### Selecting a crystal by elastic constant C44 from a set of crystals of space group F-43m

In this exercise we search among 11 crystals of space group F-43m for one whose elastic constant C44 is 33.9 GPa within 3.0 GPa. Each candidate is calculated in turn with PET-MAD-S 1.6 in UPET.

The volume per atom of every candidate is already known from earlier calculations, and the values are collected in the following table.

| candidate | volume per atom (Å³) |
|---|---|
| TiCu4Ru | 12.4 |
| HfTiAl4 | 16.4 |
| Mg2AlPd | 16.5 |
| LiIn2Cu | 18.3 |
| LuYAuOs | 20.6 |
| TiCu4Ir | 12.5 |
| LuYCuOs | 19.3 |
| Li2AuGe | 14.7 |
| TiSiO4 | 20.4 |
| CsRbInAgI6 | 41.3 |
| Na2CdSi | 20.4 |

For crystals of space group F-43m, earlier results indicate that volume per atom and elastic constant C44 mostly run against each other. A larger volume per atom tends to mean a smaller value of elastic constant C44, and we let this steer the search. First we calculate LuYCuOs and obtain an elastic constant C44 of 42.8 GPa. The value lies above the target, so the next candidate should have a larger volume per atom. We take TiSiO4, with 20.4 Å³, and obtain 34.5 GPa. This crystal is therefore the one we were looking for.